Goal: find, among 8 films that contain calcium, a crystal with a minimum direct gap of 3.639 eV, within 0.100 eV. We run PBE in VASP 6.6.1 on one candidate at a time.

Earlier calculations give us the mean nearest-neighbour distance for each candidate, listed here:

```
candidate       crystal structure                     film  mean nearest-neighbour distance (Å)
BaCaCl4(110)                    –  10 Å, Ca at the surface                               2.8772
SrCa2BiP(110)              P4/mmm                    9.2 Å                               2.9276
SrCaTeS(11-20)                R3m                   11.0 Å                               2.9196
CaCdF4(100)                  Pmmn                    5.8 Å                               2.3173
CaZnF4(001)                I4_1/a                    8.4 Å                               2.0055
KCaCO3F(11-20)              P-6m2                    5.2 Å                               1.7986
CaTi2O5(010)                 Pmmn                    5.9 Å                               1.8903
Ba2CaMoO6(110)              Fm-3m                   12.0 Å                               2.1309
```

In films that contain calcium, the trend from earlier results is that the minimum direct gap is mostly smaller where the mean nearest-neighbour distance is larger. We'll let that guide the choice.

First up is Ba2CaMoO6(110): 2.210 eV.

This is too low. A crystal with a smaller mean nearest-neighbour distance is next. This is KCaCO3F(11-20), with a mean nearest-neighbour distance of 1.7986 Å. It gives 3.839 eV.

The linear estimate from the last two results says mean nearest-neighbour distance should be about 1.8394 Å. We take CaTi2O5(010), with 1.8903 Å, the closest left, and get 3.627 eV.

This one meets the target of 3.639 eV within the tolerance, which makes it the crystal we were after.